Aim: among 9 crystals of four elements, find one with a minimum direct gap of 1.20 eV, within 0.30 eV. Candidates are calculated one by one with GLLB-SC in GPAW 26.7.0. Before these calculations, each structure was relaxed using r2SCAN. Each candidate's mean atomic mass is known beforehand. The values are as follows.

```
candidate	mean atomic mass (u)
LiCNO (R3m)	12.2
ZnCd3SeS3 (Pm)	72.2
Sr2HfTiO6 (Fm-3m)	49.8
HfSnSO2 (P4/mmm)	72.3
Mg2Cd3Hg3Te8 (P222)	125.5
Zr2HfTiO8 (I-42m)	44.7
Mg3CdTeS3 (P3m1)	51.1
Si2GeSn3N8 (Pm)	42.6
Rb2KScF6 (Fm-3m)	36.9
```

Among crystals of four elements, a higher mean atomic mass has mostly gone with a smaller minimum direct gap in earlier results. The search uses this as a guide, within crystals of four elements.

The first candidate is ZnCd3SeS3, with a minimum direct gap of 2.30 eV. Too high. The next candidate should have a higher mean atomic mass, so HfSnSO2 (72.3 u) is tried. It gives 1.44 eV. This crystal is the one sought. The search is complete after two runs.